For TiS2 (CdI2 type), the pressure giving a shortest interatomic distance of 2.414 Å within 0.002 Å is located with PBE+D3(BJ) calculations in the unnamed code. The settings available for runs are limited to -2, -1, 0, 3, 7, 15, 30, 50, 75 and 100 GPa.

A first run is made at 7 GPa, giving 2.374 Å. It is known that pressure usually brings the atoms closer together. With the current value too low, -1 GPa was therefore chosen next, and 2.415 Å was obtained. The target is met at -1 GPa with 2.415 Å. In all, two runs were made.